Target lattice parameter a for MoC (P6_3/mmc): a scan over pressure

We seek the pressure for which the lattice parameter a of MoC (P6_3/mmc) equals 2.9130 Å within 0.0020 Å. The calculations are done with PET-OMat-S using UPET 0.3.1. Only the settings 0, 4, 8 and 12 GPa were available for the runs.

A first calculation at 4 GPa returns 2.9006 Å.

The result so far is too low. It is known that pressure usually shortens the lattice parameters. The next run therefore uses 0 GPa. It gives 2.9132 Å.

The result falls within the tolerance. In total, the search took two runs.

An interpolation between the runs places an exact value of 2.9130 Å near 0.06 GPa.